This search varies the strain along [001] under uniaxial stress for BaTiO3 (cubic perovskite) until its volume per atom comes within 0.010 Å³ of 12.346 Å³. Each run uses LDA in VASP. Runs are possible only at -2, -1, 0, +1 and +2 %.

The first run, at +1 %, gives 12.405 Å³. Because stretching a crystal usually gives it more volume, a value that is too high calls for a step toward 0 %. That run yields 12.344 Å³. This meets the target of 12.346 Å³ within the tolerance, and the search stops. Interpolation between the runs gives about +0.03 % for exactly 12.346 Å³.